**Finding the pressure at which Ni2Pd7Sn2Sb (P-3m1) reaches a chosen density**

Calculations with r2SCAN in VASP are used to find out which pressure brings the density of Ni2Pd7Sn2Sb (P-3m1) to 11.01 g/cm³, to within 0.05 g/cm³. Calculations can only be carried out at the following settings: 0, 4, 8 and 12 GPa.

The search starts at 0 GPa, where the result is 10.91 g/cm³.

Because pressure raises the density, and the value at this point is too low, it makes sense to move to 8 GPa. This run gave 11.38 g/cm³.

With the target between the results for 0 GPa and 8 GPa, the setting 4 GPa is tried next. It gives 11.15 g/cm³.

In the end, no setting meets the tolerance. The target of 11.01 g/cm³ is bracketed by the neighbouring settings 0 GPa and 4 GPa, of which 0 GPa is closer, giving 10.91 g/cm³. If the result changes linearly between them, the target would be reached at about 1.7 GPa.